## Locating the biaxial strain in the (001) plane at which AlGa5As6 (C222) reached the desired volume per atom

In this section, the biaxial strain in the (001) plane was sought at which the volume per atom of AlGa5As6 (C222) reached 23.9 Å³ to within 0.1 Å³. The runs were made with GFN1-xTB in tblite. Calculations could be performed at -2, -1, 0, +1 and +2 %, and at these settings alone.

A first run was made at 0 %. It gave 23.6 Å³. So far the result had been too low. It is known that stretching a crystal usually gives it more volume. The search therefore moved to +1 %, and this gave 23.9 Å³. It fell within the tolerance, so the search stopped at this point.